We sought the pressure at which the lattice parameter a of SiGeP2 (P3m1) reached 3.628 Å to within 0.002 Å, using rVV10 calculations in Quantum ESPRESSO. Runs were possible only at 0, 0.5, 1 and 2 GPa.

A first run at 2 GPa gave 3.589 Å.

The value was too low. Since pressure usually shortens the lattice parameters, the next run used 0.5 GPa, which gave 3.617 Å.

Following a straight line through the previous two runs to about −0.09 GPa, we ran at the nearest setting, 0 GPa, and obtained 3.627 Å.

The value was within the tolerance, which ended the search.

The runs are listed below in the order in which they were done.

<table>
<tr><th>pressure (GPa)</th><th>a (Å)</th></tr>
<tr><td>2</td><td>3.589</td></tr>
<tr><td>0.5</td><td>3.617</td></tr>
<tr><td>0</td><td>3.627</td></tr>
</table>